The question was which of 11 crystals that contain vanadium has an effective electron mass of 0.4 mₑ, within 0.1 mₑ. The effective electron mass had to be calculated with r2SCAN in VASP 6.6.1 for one candidate at a time.

The following table gives the band gap of the candidates, taken from earlier calculations.

| candidate | structure | band gap (eV) |
|---|---|---|
| YVS4 | I4_1/amd | 0.8 |
| Cs2SrV4O12 | P4/mmm | 3.0 |
| V2O5 | P2_1/c | 1.9 |
| NbVO5 | Pmn2_1 | 2.0 |
| V2O5 | Pbam | 1.5 |
| VPO5 | C2/c | 1.5 |
| VInO4 | Cmmm | 0.9 |
| VMnCuO4 | Cmcm | 1.0 |
| Sr2VInO6 | Fm-3m | 2.0 |
| NbVAg2O6 | Fm-3m | 0.6 |
| MgVO3 | Cmcm | 1.8 |

In earlier results for crystals that contain vanadium, the band gaps and effective electron masses mostly rise together, a larger band gap going with a larger effective electron mass. I used this when choosing among the candidates.

I began with VPO5, whose effective electron mass came out as 1.0 mₑ.

The result being too high, the next candidate was VInO4, which has a smaller band gap (0.9 eV). It gave 0.9 mₑ.

As the value was too high, I moved to NbVAg2O6, whose band gap of 0.6 eV is smaller. It gave 0.4 mₑ.

That result identifies the crystal I was looking for, and no further candidates were examined.